Suppose we need the density of CoRu7 (Amm2) to be 11.753 g/cm³, within 0.006 g/cm³. Calculations with GFN1-xTB in tblite 0.8.0 tell us which strain along [001] under uniaxial stress achieves this. Calculations are available only at the following settings: -1, -0.5, 0, +0.5 and +1 %.

At 0 %, the first run gives 11.740 g/cm³. The value so far is too low. Since stretching a crystal usually lowers its density, the next setting to try is -0.5 %, which gives 11.770 g/cm³. The search ends without a match. The target of 11.753 g/cm³ lies between the results for -0.5 % and 0 %, two neighbouring settings, yet neither is close enough. Of the two, 0 % comes nearest, with 11.740 g/cm³. Interpolating linearly between them places the target at roughly -0.22 %.